Among 10 films with (110) faces, a crystal with an electron affinity of 2.362 eV ± 0.100 eV is sought. Candidates are calculated one after another using VASP 6.6.1 at the r2SCAN level. Prior to these calculations, the structures had been relaxed using PBEsol.

The following values of band gap were taken from earlier calculations on the candidates.

| candidate | crystal structure | film | band gap (eV) |
|---|---|---|---|
| PtI2(110) | P2_1/c | 10.3 Å | 0.69 |
| SnO2(110) | I4_1/amd | 7.1 Å | 2.01 |
| ZnO(110) | rock salt | 9.1 Å | 0.46 |
| Pb2SeS(110) | P4/mmm | 6.0 Å | 1.78 |
| NaBr(110) | rock salt | 12.6 Å | 4.48 |
| Li4PC2N3(110) | Amm2 | 8.0 Å | 3.36 |
| MgSiN2(110) | I-42d | 9.8 Å | 3.14 |
| YScIn2N4(110) | – | 9 Å, Y at the surface | 0.24 |
| Al2SbAs(110) | – | 8 Å, Sb at the surface | 0.74 |
| MgSiAs2(110) | I-42d | 6.3 Å | 0.57 |

In earlier results for films with (110) faces, the band gap and the electron affinity mostly move in opposite directions: a larger band gap goes with a smaller electron affinity. This trend is used in selecting the next candidate.

YScIn2N4(110) was calculated first and yielded 3.053 eV. To bring the value down, the search moved to a larger band gap: Al2SbAs(110), with 0.74 eV, gave 4.219 eV. The value obtained for Al2SbAs(110) runs counter to the rule of thumb, indicating that the band gap is not all that matters. The search is therefore continued. As the last result is too high, MgSiN2(110), with a larger band gap (3.14 eV), was calculated next and gave 2.396 eV. The result lies within the tolerance, and the crystal is taken as the one that was looked for.